This page records a search among 14 crystals that contain aluminium for a minimum direct gap of 3.9 eV (tolerance 0.2 eV). Each candidate was calculated individually with PBE as implemented in Quantum ESPRESSO. Before these calculations, all structures were relaxed with PBEsol.

Each candidate is listed below together with its known mean atomic mass.

```
candidate   structure  mean atomic mass (u)
AlPO4             I-4                    20
GaAl3N4            Cm                    26
AlFe2BiO6          R3                    44
SrHfAl2O6         R32                    42
Al3Ga2AsP4         Cm                    42
Al2GaIn4P7        R3m                    57
AlInSbP          Pmm2                    74
TaAlO4           C2/m                    45
Al5AsP4           I-4                    33
AlGa5As6         P3m1                    69
YAl2N3         Cmc2_1                    31
Al2GaBN4         P3m1                    24
Al3InO6            R3                    29
AlGa2InO6          Cm                    38
```

The selection is guided by earlier results for crystals that contain aluminium: in these, a higher mean atomic mass mostly goes with a smaller minimum direct gap.

The value obtained for Al2GaIn4P7, the starting candidate, is 0.9 eV. The value lies below the target. Al3InO6, whose mean atomic mass is lower at 29 u, is therefore calculated next and gives 3.8 eV. The result falls within the tolerance, so this crystal is the one that was looked for, and the search ends after two runs.